Looking for the biaxial strain in the (111) plane that gives CdTe (zinc blende) a mean nearest-neighbour distance of 2.786 Å (within 0.002 Å). Using PBEsol in Quantum ESPRESSO 7.5. Settings are limited to -2, -1, 0, +1 and +2 %. Other values cannot be run.

First calculation at +1 % gives 2.815 Å. The result is too high. From physics, stretching a crystal usually moves its atoms apart. So the search goes to -1 %. It gives 2.799 Å.

A line through the last two points hits the target near -2.6 %. Closest option is -2 %. Got 2.787 Å. That is within the tolerance. We stop here.